At which biaxial strain in the (001) plane does the mean nearest-neighbour distance of Hf2VWO8 (C2/m) reach 2.0269 Å, within 0.0006 Å? I ran MACE-MPA-0 calculations in MACE 0.3.16 to find out. The runs are limited to the following settings: -3, -2, -1 and 0 %.

Run 1 at 0 % comes out at 2.0393 Å. Stretching a crystal usually moves its atoms apart. Given that the value is too high, −2 % is the sensible next setting, and it gives 2.0311 Å.

The last two runs, joined by a straight line, hit the target at roughly −3.0 %. −3 % is the nearest setting I can use, and it gives 2.0272 Å. Close enough to the target of 2.0269 Å. Done after three runs.

All runs described above are collected in the table below, in run order.

\begin{tabular}{lr}
\hline
strain (\%) & mean nearest-neighbour distance (Å) \\
\hline
0 & 2.0393 \\
-2 & 2.0311 \\
-3 & 2.0272 \\
\hline
\end{tabular}